We want a crystal among 12 single layers whose ionisation energy is 6.043 eV to within 0.070 eV. Each candidate is calculated separately with HSE06@PBE in GPAW 26.7.0. The geometries come from a prior relaxation with r2SCAN+rVV10.

Known band gaps from earlier calculations, one per candidate:

| candidate | band gap (eV) |
|---|---|
| MgH2O2 | 5.0 |
| WS2 | 2.4 |
| Ge2Sb2Se5 | 0.9 |
| Hg2MoO4 | 3.5 |
| W2Te3S | 1.5 |
| SnSe | 1.5 |
| MoSe2 | 1.9 |
| NbSn2BiO6 | 3.9 |
| HfSnO3 | 4.7 |
| TlF | 4.5 |
| MgSnP2S6 | 2.6 |
| SnPS3 | 2.3 |

In earlier results on single layers, the ionisation energy was mostly higher for those with a larger band gap. This trend guides the choice.

The first calculation, for WS2, gives an ionisation energy of 5.891 eV. To raise the value, the next choice has a larger band gap: MgSnP2S6, with 2.6 eV, giving 6.075 eV. That matches the target of 6.043 eV, and the search among the crystals stops here.